# Searching crystals that contain oxygen for a chosen bulk modulus

There are 11 crystals that contain oxygen to choose from. We want one whose bulk modulus is 103.5 GPa, to within 5.0 GPa. The bulk modulus is calculated for each candidate in turn, with MACE 0.3.16 at the MACE-MPA-0 level. For each candidate, the formation energy is known from earlier calculations. The table lists these values.

| candidate | formation energy (eV/atom) |
|---|---|
| TiGe3As4O2 (P1) | −0.60 |
| ScAlGa2O6 (R-3) | −2.63 |
| CaLi2Si2O6 (R-3) | −2.57 |
| DyTaO4 (P2/c) | −3.46 |
| Zn2AlGa2InO8 (Pm) | −1.99 |
| BaSr2Hf3O9 (P4/mmm) | −3.52 |
| Na3InO2 (Pmmm) | −1.04 |
| Mg2ZnCuO4 (Amm2) | −1.87 |
| Mg3ZnO4 (R-3m) | −2.48 |
| Al4SiSnO10 (Amm2) | −2.79 |
| Sc2CuO4 (I4/mmm) | −2.66 |

We pick candidates using earlier results for crystals that contain oxygen. In that group, a higher formation energy mostly means a lower bulk modulus.

Candidate 1 is ScAlGa2O6. It gives 162.2 GPa.

The result is above the target. The next candidate should have a higher formation energy. We take Mg2ZnCuO4, whose formation energy is −1.87 eV/atom, and get 106.8 GPa.

The result is close enough to the target. So this crystal is the one we wanted.